The density of crystals that contain boron: a screening for a target value

We seek a crystal with a density of 4.234 g/cm³, within 0.100 g/cm³, among 8 crystals that contain boron. Each candidate is calculated in turn with MACE-MPA-0, using MACE.

The mean atomic mass of each candidate needs no new calculation. It is given in the table below.

\begin{tabular}{lrr}
\hline
candidate & structure & mean atomic mass (u) \\
\hline
FeNiB2 & P2\_1/m & 34 \\
FeB2 & Pnma & 26 \\
BSb & zinc blende & 66 \\
BP & WC type & 21 \\
Fe2BSb & P2\_1 & 61 \\
GaBP2 & R3m & 36 \\
Hf8B3NO4 & R-3m & 96 \\
Al3GaB2As6 & Cm & 52 \\
\hline
\end{tabular}

Earlier work on crystals that contain boron links the mean atomic mass to the density. Where the mean atomic mass is higher, the density is mostly higher as well. This guides the selection.

1. For the first candidate, GaBP2, the density is 3.734 g/cm³.
2. The result is below the target. Moving to a higher mean atomic mass leads to Fe2BSb, whose mean atomic mass is 61 u. The calculation gives 7.293 g/cm³.
3. The value exceeds the target, so the search moves to a lower mean atomic mass. The next candidate, Al3GaB2As6, has 52 u. It yields 4.234 g/cm³.

This crystal meets the target of 4.234 g/cm³ within the tolerance. Three runs were needed in total.